I want to know at what biaxial strain in the (001) plane the maximum zone-centre phonon frequency without LO shift of MoB (Cmcm) comes to 680 cm⁻¹, within 2 cm⁻¹, and I determine this from r2SCAN calculations run in VASP. For this check, calculations are possible at -1.6, -0.8, 0, +0.8 and +1.6 % only, and I cannot add intermediate settings.

A first calculation at 0 % yields 700 cm⁻¹. The result lies above the target. To see which way the value moves, I made a second run at +0.8 %. It comes out at 709 cm⁻¹. A linear estimate from the last two points puts the target near −1.78 %. I ran the closest setting, −1.6 %, and got 680 cm⁻¹. −1.6 % meets the target with 680 cm⁻¹, so the search ends after three runs.